At which biaxial strain in the (001) plane does the minimum direct gap of Al4Sb3As (I-42m) reach 0.87 eV, within 0.03 eV? Calculations with PBE+D3(BJ) in GPAW answer this. The crystal structures were relaxed beforehand with PBEsol. Runs are possible at -2.4, -1.2, 0, +1.2 and +2.4 % and at no other setting.

A first run is made at 0 %, and it gives 1.08 eV. Since the result is too high and one point alone does not give a direction, a second run follows at +2.4 %. The result is 0.82 eV. With the target somewhere between the results at 0 % and +2.4 %, the next setting is +1.2 %, lying between them. This gives 0.95 eV. The search ends without a match. The results for +1.2 % and +2.4 %, which sit next to each other among the available settings, lie on either side of 0.87 eV, and neither is within the tolerance. The best of them is +2.4 % with 0.82 eV. A straight line between them meets the target near +1.9 %.

For reference, all runs from this solution are collected here in the order they were carried out.

```
strain (%)  minimum direct gap (eV)
0                              1.08
2.4                            0.82
1.2                            0.95
```